## Looking through films with (11-20) faces for a given surface energy

The aim is to find, among 9 films with (11-20) faces, a crystal whose surface energy is 0.51 J/m² within 0.08 J/m². We calculate one candidate after another, using PBEsol in VASP.

Before starting, we gather the mean nearest-neighbour distances of the candidates from earlier calculations, as shown in the table below.

```
candidate	crystal structure	film	mean nearest-neighbour distance (Å)
TaNbC2(11-20)	R-3m	9.4 Å	2.1565
Al2InAs3(11-20)	P3m1	4.1 Å	2.4391
InAuTe2(11-20)	P3m1	9.1 Å	2.7272
Al2GaInP4(11-20)	P3m1	9.8 Å	2.3598
Mg3TeSeS(11-20)	P3m1	4.2 Å	2.4715
Ag2F(11-20)	CdI2 type	4.4 Å	2.3915
LiTaO2(11-20)	P6_3/mmc	5.8 Å	1.9563
MgCdS2(11-20)	P3m1	6.1 Å	2.4182
Ge4SnC(11-20)	P3m1	3.9 Å	2.2270
```

Among films with (11-20) faces, a larger mean nearest-neighbour distance has mostly gone together with a lower surface energy in earlier results. This helps us decide which candidate to try.

The first candidate is TaNbC2(11-20), and its surface energy comes out as 3.46 J/m². That is too high, so next comes a crystal with a larger mean nearest-neighbour distance: Mg3TeSeS(11-20), whose mean nearest-neighbour distance is 2.4715 Å. It gives 0.37 J/m². A linear estimate from the last two results places the target near a mean nearest-neighbour distance of 2.4572 Å. The closest remaining candidate is Al2InAs3(11-20), at 2.4391 Å, which gives 0.57 J/m². So this is the crystal in question, and no further candidates need to be checked.